# Biaxial strain in the plane normal to [001] and the volume per atom of Mg2Sn (Fm-3m)

The search described here concerns the biaxial strain in the plane normal to [001] at which the volume per atom of Mg2Sn (Fm-3m) attains 25.9 Å³, allowing a deviation of 0.1 Å³. It relies on calculations with PBEsol, run in the unnamed code. Only the settings -3.56, -1.11, 0 and +0.79 % are accessible to calculation.

An initial calculation at −3.56 % yields 24.4 Å³. The result so far is too low. The relation that stretching a crystal usually gives it more volume determines the side on which the search continues, and the calculation at 0 % yields 25.6 Å³. Drawing a straight line through the two most recent runs gives an estimate of about +0.89 %. Of the available settings, +0.79 % lies nearest, and the run there gives 25.9 Å³. This agrees with the target within the tolerance, so no further calculation is required.